Using PBEsol in VASP, we search for the strain along [100] under uniaxial stress at which the volume per atom of KCSN (Pbcm) equals 20.58 Å³, give or take 0.01 Å³. Calculations are available only at 0, +1, +2 and +3 %, so the answer has to be one of these settings.

The search opens with a run at 0 %, which gives 20.50 Å³.

At present the result is too low. We know that stretching a crystal usually gives it more volume, and this points towards +1 %. That setting gives 20.58 Å³. Since this is within the tolerance of the target value, the search is complete after two runs.